Task: find which of 13 crystals that contain palladium has a volume per atom of 21.418 Å³ within 0.400 Å³, calculating the volume per atom with SevenNet-l3i5 in SevenNet 0.13.0 for one candidate at a time.

The mean atomic mass, already known, is listed for each candidate:

| candidate | structure | mean atomic mass (u) |
|---|---|---|
| NiCuAgPd | Cm | 84 |
| CoPdSi | P6_3/mmc | 64 |
| Ni2Pd2Si3Ge | Pm | 61 |
| Mn2Fe2Ni11Pd | Amm2 | 61 |
| Li2PdSe2 | Immm | 56 |
| NiPd | Pmmn | 83 |
| Ni2PdIrSi4 | Pm | 66 |
| Pd3Bi2Se2 | R-3m | 128 |
| Ni3Pd2 | C2/m | 78 |
| Zr4PdPt3Si4 | Pm | 97 |
| Pd5SiPb | R3m | 110 |
| Co2Ni2CuPd3 | Pmm2 | 77 |
| Pd2PtIrSi4 | Pm | 89 |

The choice is guided by earlier results for crystals that contain palladium: a higher mean atomic mass mostly means a larger volume per atom.

1. For Mn2Fe2Ni11Pd, tried first, the volume per atom comes out at 11.438 Å³.
2. Too low. Next is Pd3Bi2Se2, whose mean atomic mass is higher (128 u). Result: 21.748 Å³.

The result meets 21.418 Å³ within the tolerance, and this crystal is the one looked for.